We look for a crystal with a transverse speed of sound of 3.896 km/s, within 0.060 km/s, among 9 crystals that contain oxygen. Each candidate is calculated separately with MACE-MPA-0, using MACE 0.3.16. For each candidate, the volume per atom has been computed before. The following table lists these values.

```
candidate,volume per atom (Å³)
MgZn5O6 (P3m1),12.37
TaNbAl2O8 (Cm),12.37
Lu2SiGeO7 (Cm),13.22
Y2Tl2S3O (Pm),25.11
Zr2Hf3SnO2 (C2),17.85
SrZr2PbO6 (Pmm2),15.06
PbZrO3 (cubic perovskite),14.89
Re2WO9 (P-3m1),13.86
ZnSiO3 (R32),9.18
```

Previous work on crystals that contain oxygen indicates that a larger volume per atom usually accompanies a lower transverse speed of sound. This relation helps decide which candidate to try next.

1. The first candidate is TaNbAl2O8, and its transverse speed of sound comes out as 3.777 km/s.
2. Since the last result is too low, ZnSiO3 is chosen next for its smaller volume per atom of 9.18 Å³. The calculation gives 3.898 km/s.

Its result matches the target of 3.896 km/s within the tolerance, so the search stops after two runs with this crystal.